The aim is to find which of 10 crystals of two elements has a band gap of 3.17 eV, within 0.09 eV. The band gap is calculated with PBE0 in VASP 6.6.1, one candidate at a time. The crystal structures were relaxed beforehand with a different method, PBEsol. The following table gives the known mean atomic mass of every candidate.

| candidate | mean atomic mass (u) |
|---|---|
| TiO2 (P3_121) | 26.6 |
| SnO2 (P4_2/nmc) | 50.2 |
| FeSe2 (Pnnm) | 71.3 |
| SnS2 (I-42d) | 60.9 |
| Si2Sn (I4_1/amd) | 58.3 |
| ZnO (rock salt) | 40.7 |
| InAs (wurtzite) | 94.9 |
| RuSe2 (Pa-3) | 86.3 |
| SiGe3 (P3m1) | 61.5 |
| AlAs (wurtzite) | 51.0 |

Earlier results for crystals of two elements show that those with a higher mean atomic mass mostly have a smaller band gap. This guides the choice of candidates. The first calculation is made for ZnO and yields 3.40 eV. The value exceeds the target. The next choice is AlAs, which has a higher mean atomic mass of 51.0 u, and the calculation gives 3.10 eV. This crystal meets the target of 3.17 eV within the tolerance, and the search ends after two runs.